Finding a crystal with a wanted lattice parameter a among crystals of space group P3m1 that contain selenium

The question was which of 14 crystals of space group P3m1 that contain selenium has a lattice parameter a of 4.2218 Å, within 0.0200 Å. The lattice parameter a had to be calculated with LAK in VASP for one candidate at a time. For all candidates the mean atomic mass was already available, as follows:

```
candidate   mean atomic mass (u)
ZnCd3Se2S2                    78
Mn2TeSe                       79
Pb2TeSe                      155
Hg2TeSe                      152
Cd2SeS                        84
Cd2TeSe                      108
ZnPb3Se2S2                   114
Cd6Te3Se2S                   104
Mg2SeS                        40
Zn2TeSe                       84
Mg3ZnSe2S2                    45
BaTiSe3                       84
MgZnSeS                       50
MgZnSe2                       62
```

In earlier results for crystals of space group P3m1 that contain selenium, the mean atomic masses and lattice parameters a mostly rise together, a higher mean atomic mass going with a larger lattice parameter a. I used this when choosing among the candidates.

For Cd2TeSe, the first candidate, the result was 4.5700 Å. As the value was too high, I moved to ZnCd3Se2S2, whose mean atomic mass of 78 u is lower. It gave 4.2143 Å. The search can stop here, as this crystal matches the target value, 4.2218 Å.